The aim here is to find, among 11 crystals of space group P-4m2, one with a Fermi velocity of 3.79 ×10⁵ m/s to within 0.10 ×10⁵ m/s. Each candidate gets its own PBEsol calculation in the unnamed code, one after the other.

The table below collects the mean nearest-neighbour distance of each candidate, taken from earlier calculations.

| candidate | mean nearest-neighbour distance (Å) |
|---|---|
| AlSbAs2 | 2.54 |
| VAlN2 | 1.91 |
| Si2GeC | 2.06 |
| TiAlN2 | 1.93 |
| GePb2C | 2.45 |
| TiWC2 | 2.01 |
| ZnCuS2 | 2.25 |
| WGeC2 | 2.02 |
| VWC2 | 1.97 |
| ZnCuO2 | 1.95 |
| Si3C | 2.05 |

We lean on earlier results for crystals of space group P-4m2, in which a larger mean nearest-neighbour distance mostly goes together with a higher Fermi velocity. The first candidate is Si2GeC, and it gives 5.21 ×10⁵ m/s. To bring the value down to the target, we chose a crystal with a smaller mean nearest-neighbour distance, namely VAlN2 at 1.91 Å. The result is 1.87 ×10⁵ m/s. From the last two points, a straight line suggests a mean nearest-neighbour distance of about 2.00 Å. We picked TiWC2, the closest remaining candidate at 2.01 Å, and got 4.84 ×10⁵ m/s. Drawing a straight line through the two latest results, the target should sit at a mean nearest-neighbour distance of roughly 1.97 Å. Among those left, VWC2 is nearest at 1.97 Å. Its result is 3.76 ×10⁵ m/s. This crystal meets the target of 3.79 ×10⁵ m/s, which completes the search.